We look for the share of Si replaced by Ru that gives Si2N2O (Cmc2_1) a distance to the site's neighbours of 1.928 Å, to within 0.005 Å, using r2SCAN+rVV10 in the unnamed code. We can run the calculations only at 0, 6.25, 12.5 and 25 %.

First run at 12.5 %: 1.912 Å. Below target, direction unknown. Second run at 25 %: 1.925 Å. This meets the target of 1.928 Å, so no further runs are needed.